## Finding a crystal with a chosen formation energy among crystals that contain copper

The target is a formation energy of −0.442 eV/atom, within 0.010 eV/atom. The candidates are 9 crystals that contain copper. One candidate at a time is calculated with PET-OMat-S in UPET. Earlier calculations give the volume per atom of each candidate. The table lists these values.

| candidate | volume per atom (Å³) |
|---|---|
| FeCu (P4/mmm) | 11.815 |
| Cu3Ag3SnSb (Pmm2) | 17.347 |
| CaCuBi (P6_3/mmc) | 25.123 |
| Cu3Ge (Pmmn) | 12.730 |
| Cu5AuSn6 (P-3m1) | 20.108 |
| AlInCoCu (P4mm) | 14.347 |
| Cu4Te3Se (P-6m2) | 19.895 |
| CeZnCu (Imm2) | 19.429 |
| Ni2CuIr3 (P3m1) | 13.164 |

The choice of candidate follows a rule for crystals that contain copper. In earlier results, a larger volume per atom mostly came with a lower formation energy. For Cu3Ag3SnSb, the first candidate, the formation energy is 0.084 eV/atom. The value is too high. The search moves to a larger volume per atom. For CaCuBi, with 25.123 Å³, the result is −0.447 eV/atom. This is the crystal sought. The search stops after two runs.